Sought: the thickness of a film with (11-20) faces that brings the ionisation energy of GaIn2As3 (P3m1) to 4.959 eV, within 0.009 eV. Each run uses PBE in GPAW 26.7.0. Runs are restricted to 4.3, 6.4, 8.5 and 10.7 Å, and the search is confined to these settings.

The search begins at 4.3 Å, with a result of 5.167 eV. The first run used the setting at one end of the range, and its result was too high. Only settings on one side remain, so the next run used 8.5 Å, which gave 4.937 eV. Since the target falls between the results at 4.3 Å and 8.5 Å, the next run is at 6.4 Å, between them. It gives 4.959 eV. That result is within the tolerance, and the search stops after three runs.